Here the pressure serves as the setting to be tuned. The goal is a density of 4.682 g/cm³ for Al2Ga2Sb3P (Amm2), within 0.006 g/cm³, as calculated with PET-MAD-S 1.6 in UPET. Only the settings 0, 0.5, 1 and 1.5 GPa are accessible in the calculations.

Starting at 0 GPa, the calculation returns 4.561 g/cm³. It is known that pressure raises the density. With the current value too low, this fixes the side on which the next setting lies. The run at 1 GPa gave 4.641 g/cm³.

A linear estimate puts the target at roughly 1.51 GPa. The nearest setting, 1.5 GPa, gives 4.679 g/cm³. With this result, the target of 4.682 g/cm³ is met within the tolerance. The search is complete.